The question for Cd6TeSe5 (R3) is which strain along [0001] under uniaxial stress puts its minimum direct gap at 0.41 eV, allowing 0.01 eV either way. We find out with PBEsol calculations in VASP 6.6.1. Only the settings 0, +1, +2 and +3 % were available for the calculations.

At 0 %, the first calculation gives 0.48 eV. With the first run at an extreme setting and its value too high, every remaining setting lies on one side of it. Of these, we take +1 % next, and it gives 0.45 eV. Drawing a straight line through the last two results, we expect the target at about +2.3 %. The nearest setting we can use is +2 %. It gives 0.41 eV. That is close enough to the target of 0.41 eV, and the search stops after three runs.